We are looking for a longitudinal speed of sound of 6.383 km/s, within 0.200 km/s, among 12 crystals that contain silicon. The longitudinal speed of sound is calculated for one crystal at a time, with CHGNet 0.3.0 in the chgnet package. To guide the choice, we use the mean atomic mass, which is known for all candidates:

```
candidate          mean atomic mass (u)
Lu2Si2O7 (C2/m)                   47.10
MoSi2 (P6_222)                    50.71
SiO2 (P3_221)                     20.03
Hf2SiPbO8 (P2)                    60.02
SiO2 (rutile)                     20.03
TiZnNi3SiO8 (R3m)                 31.81
Si3N4 (I-43d)                     20.04
SiGe3C4 (P-43m)                   36.75
FeSi (P2_13)                      41.97
PtSi2 (Pnnm)                      83.75
ZnSiN2 (P3m1)                     30.37
ZrWSi2O8 (Pm)                     38.27
```

To choose the next candidate, we use a trend from earlier results for crystals that contain silicon: where the mean atomic mass is higher, the longitudinal speed of sound is mostly lower.

We start with Si3N4, which gives 10.652 km/s. Since the result exceeds the target, the next candidate has a higher mean atomic mass. This is MoSi2 (50.71 u), which gives 5.909 km/s. The last two results define a straight line that meets the target at a mean atomic mass of around 47.64 u. The nearest remaining crystal is Lu2Si2O7 (47.10 u), which gives 6.005 km/s. Since the result is too low, FeSi comes next. Its mean atomic mass of 41.97 u is lower. The calculation gives 4.655 km/s. The value for FeSi went the wrong way. This shows that the mean atomic mass is only a rough guide. Being below the target, the result points to a lower mean atomic mass. For ZnSiN2 (mean atomic mass 30.37 u), the calculation gave 6.807 km/s. From the last two results, a straight line points to a mean atomic mass of about 32.66 u. Among those left, TiZnNi3SiO8 is closest with 31.81 u. The calculation gives 6.199 km/s. So this crystal is the one we were looking for.